The question here is which of 11 crystals that contain zinc has a band gap of 2.69 eV, within 0.08 eV, where the band gap is calculated with PBE+D3(BJ) in CP2K 2026.2 one candidate at a time. These calculations start from structures that had already been relaxed with PBEsol.

Below, each candidate is shown with its mean atomic mass, known beforehand.

\begin{tabular}{lrr}
\hline
candidate & structure & mean atomic mass (u) \\
\hline
Mg2ZnCdO4 & C2/m & 36 \\
ZnHgSiSe2S2 & P-4 & 74 \\
Zn2CdTeSe2 & P3m1 & 88 \\
ZnSiCS & R3m & 34 \\
MgZnGeO4 & Imma & 32 \\
MgZnTe2 & P3m1 & 86 \\
Mg5ZnO6 & Cmmm & 24 \\
LiZn & I4\_1/amd & 36 \\
BaZn2Sn2 & P4/nmm & 101 \\
Mg2Zn2Te3S & Pm & 74 \\
Zn3Cd2HgS6 & P3m1 & 68 \\
\hline
\end{tabular}

Earlier results for crystals that contain zinc show that those with a higher mean atomic mass mostly have a smaller band gap, and this guides which candidate to try next. The first candidate is Mg2ZnCdO4, and its band gap comes out as 1.87 eV. Below target. The next choice is Mg5ZnO6, with a lower mean atomic mass of 24 u. Its result is 2.71 eV. This crystal meets the tolerance, and the search closes after two runs.